This search asks which of 9 crystals of space group Cm that contain nitrogen reaches a formation energy of -0.9410 eV/atom, within 0.0400 eV/atom. The formation energy is computed for a single candidate at each step, with PBE in SIESTA. Earlier work has given us the volume per atom for all candidates, shown in the following table.

| candidate | volume per atom (Å³) |
|---|---|
| InB2PN2 | 15.757 |
| YScN2 | 13.213 |
| ZrHf2Ti2N5 | 11.142 |
| YGa2N3 | 14.050 |
| ScAlInN3 | 13.642 |
| TiTaNb5N7 | 10.727 |
| Ta3Nb3CN5 | 10.866 |
| HfTaNb5N7 | 11.067 |
| ZrTaNb5N7 | 11.099 |

Earlier results for crystals of space group Cm that contain nitrogen show that those with a larger volume per atom mostly have a higher formation energy. We use this to guide the choice.

The first candidate is ZrHf2Ti2N5, with a formation energy of -1.8927 eV/atom. Too low. We move to YGa2N3, whose volume per atom is larger at 14.050 Å³, and get -0.8307 eV/atom. A straight line through the last two results puts the target at a volume per atom of about 13.748 Å³. Of the crystals left, ScAlInN3 comes nearest, at 13.642 Å³, and gives -1.1511 eV/atom. This search ends without a hit. The guiding rule, together with the three runs made, suggests a volume per atom somewhere from 13.642 Å³ to 14.050 Å³, yet every candidate left to try sits outside that range. The nearest value came from YGa2N3, at -0.8307 eV/atom.